The aim of this search is to find the thickness of a hydrogen-capped film with (001) faces at which the ionisation energy of Si (diamond) reaches 5.200 eV, within 0.010 eV. The question is answered with LDA calculations in SIESTA. Runs can be carried out only at 5.4, 6.8, 8.2 and 9.5 Å, so the answer has to be found among these settings.

As a starting point, a run at 6.8 Å yields 5.324 eV. The value lies above the target. Since one run alone does not indicate the direction to take, a second calculation is done at 8.2 Å, which gives 5.197 eV. With this result the target of 5.200 eV is met within the tolerance, and the search ends.